The aim here is to find which of 14 crystals that contain gallium has a band gap of 2.87 eV within 0.10 eV, calculating the band gap with PBE in CP2K for one candidate at a time. Each structure entered these calculations after a prior relaxation with PBEsol.

The mean atomic mass, already known for each candidate, is listed in the following table.

| candidate | structure | mean atomic mass (u) |
|---|---|---|
| GaTlTeSe | Ama2 | 120 |
| GaAlN2 | Pmn2_1 | 31 |
| Al3Ga2P5 | R3m | 38 |
| Al4Ga2As5N | P3m1 | 53 |
| AlGaIn2N4 | P3m1 | 48 |
| Ti3Ga | P6_3/mmc | 53 |
| Al2Ga3InAs4P2 | Cm | 62 |
| Al3GaO6 | R3 | 25 |
| YSc3Ga3In2N9 | P31m | 44 |
| Sc2AlGaO6 | P-6m2 | 28 |
| YScGa2SbN5 | Imm2 | 47 |
| Al2GaSb3 | P3m1 | 81 |
| GaInTe2 | I4/mcm | 110 |
| Ta3Ga2 | P4/mbm | 136 |

For crystals that contain gallium, previous results indicate that the band gap is mostly smaller when the mean atomic mass is higher, and the search made use of this.

YSc3Ga3In2N9 is taken first, and its band gap comes to 1.87 eV. As the result falls short of the target, Al3GaO6, with a lower mean atomic mass of 25 u, is calculated next and gives 4.83 eV. From a straight line through the last two results, the target should lie at a mean atomic mass of about 38 u. Among the remaining crystals, Al3Ga2P5, at 38 u, is closest and gives 1.51 eV. A linear estimate from the two latest results places the target near a mean atomic mass of 33 u, so GaAlN2, whose mean atomic mass of 31 u is the closest among those remaining, is next. It gives 2.93 eV. The value is close enough to 2.87 eV to identify this crystal as the one sought, after four runs.